**Searching crystals of two elements for a target Drude plasma energy**

Here the question is which of 11 crystals of two elements gives a Drude plasma energy of 8.0 eV. A deviation of 0.1 eV is allowed. The Drude plasma energy is calculated candidate by candidate, using PBEsol in FLEUR. The crystal structures were relaxed beforehand with r2SCAN.

We start from known values. Earlier calculations give the Fermi velocity of all candidates, listed here.

```json
[
  {"candidate": "LiPd", "structure": "CsCl type", "mean Fermi velocity (×10⁵ m/s)": 7.32},
  {"candidate": "IrRu", "structure": "WC type", "mean Fermi velocity (×10⁵ m/s)": 5.49},
  {"candidate": "VRe", "structure": "CsCl type", "mean Fermi velocity (×10⁵ m/s)": 5.27},
  {"candidate": "PdPt", "structure": "P4/mmm", "mean Fermi velocity (×10⁵ m/s)": 3.25},
  {"candidate": "VW", "structure": "CsCl type", "mean Fermi velocity (×10⁵ m/s)": 5.79},
  {"candidate": "AgPd", "structure": "WC type", "mean Fermi velocity (×10⁵ m/s)": 6.55},
  {"candidate": "CuAg", "structure": "WC type", "mean Fermi velocity (×10⁵ m/s)": 10.97},
  {"candidate": "VMo", "structure": "CsCl type", "mean Fermi velocity (×10⁵ m/s)": 6.66},
  {"candidate": "PtRu", "structure": "WC type", "mean Fermi velocity (×10⁵ m/s)": 3.56},
  {"candidate": "RhRu", "structure": "WC type", "mean Fermi velocity (×10⁵ m/s)": 4.57},
  {"candidate": "AlPd", "structure": "CsCl type", "mean Fermi velocity (×10⁵ m/s)": 9.74}
]
```

For crystals of two elements, earlier results link two properties. When the Fermi velocity is higher, the Drude plasma energy is mostly higher. The search follows this trend.

The first candidate is RhRu. Its Drude plasma energy comes out at 7.5 eV.

This lies below the target. A higher Fermi velocity should help. VW is taken next, with a Fermi velocity of 5.79 ×10⁵ m/s. The result is 7.8 eV.

The last two results define a straight line. That line meets the target at a Fermi velocity near 6.60 ×10⁵ m/s. So AgPd is next, at 6.55 ×10⁵ m/s. It yields 6.2 eV.

Against the rule of thumb, AgPd moved the result away from the target. The Fermi velocity is not the only factor. The search continues. To raise the value, the next choice has a higher Fermi velocity: CuAg, with 10.97 ×10⁵ m/s, giving 8.5 eV.

A straight line through the last two results puts the target at a Fermi velocity of about 10.01 ×10⁵ m/s. Among the crystals left, AlPd comes nearest, at 9.74 ×10⁵ m/s. It gives 8.1 eV.

The value lies within the tolerance. The crystal we wanted has been found.